The question now is at which biaxial strain in the (10-10) plane the strain normal to the plane of Mo2C (CdI2 type) reaches 0.476 %, to within 0.100 %. I answer it with r2SCAN calculations in VASP 6.6.1. Keep in mind that the only settings I am able to compute are -1.5, -0.75, +0.75 and +1.5 %.

The first run, at -1.5 %, gives 1.107 %. The current result is too high. I use the fact that a crystal that is stretched in a plane usually gets thinner across it, so -0.75 % is the natural next step. It gives 0.539 %. That is within the tolerance, so I stop here.